Target minimum direct gap for Cd2TeSe (P3m1) and the thickness of a film with (11-20) faces that yields it

For Cd2TeSe (P3m1), the thickness of a film with (11-20) faces is changed until the minimum direct gap comes to 3.06 eV, within 0.05 eV. Method: HSEsol. Program: VASP 6.6.1. Relaxation of the structures was done earlier, with LDA. Runs are available only at 4.4, 6.6, 8.8 and 11 Å.

At 6.6 Å, the first run gives 2.57 eV. This is below the target. To find the direction, a second run is made at 4.4 Å. It gives 3.04 eV. That is close enough to 3.06 eV. Search done after two runs.